This search looks for the biaxial strain in the (100) plane that brings the band gap of RuAs2 (Pnnm) to 0.257 eV, to within 0.009 eV, using PBE in GPAW 26.7.0. All values refer to crystal structures that were relaxed beforehand with PBEsol. Runs are available at -2.25, -1.5, -0.75 and 0 % and at no other settings.

The search begins at 0 %, where the result is 0.436 eV. The search began at the edge of the range, where the result turned out too high. That narrowed the options to settings on one side only, and the following run, with -1.5 %, gives 0.332 eV.

On a linear estimate, the target lies at about -2.58 %. The nearest setting that can be used is -2.25 %, and it gives 0.251 eV. This result is close enough to the target of 0.257 eV, and the search stops.